# Finding the biaxial strain in the (001) plane that gives NbGe2 (I4/mmm) the wanted Fermi velocity

For NbGe2 (I4/mmm), the Fermi velocity should come to 6.744 ×10⁵ m/s, within 0.020 ×10⁵ m/s, and the task is to find the biaxial strain in the (001) plane that does this. Calculations are made with LDA in Quantum ESPRESSO 7.5. The crystal structures had been relaxed with r2SCAN before these calculations. The setup allows runs at -1.5, -0.75, 0, +0.75 and +1.5 %, with no settings in between or beyond these.

First run: at −0.75 %, the value is 6.826 ×10⁵ m/s.

Too high so far. Since a single run gives no direction, a second one follows at −1.5 %, with 6.862 ×10⁵ m/s.

A straight line through the last two runs reaches the target at about +0.96 %. The nearest available setting is +0.75 %, which gives 6.673 ×10⁵ m/s.

Linearly, the last two runs point to about −0.10 %. The run at 0 %, as close as the settings allow, gives 6.753 ×10⁵ m/s.

That is close enough to the target of 6.744 ×10⁵ m/s, and the search stops after four runs.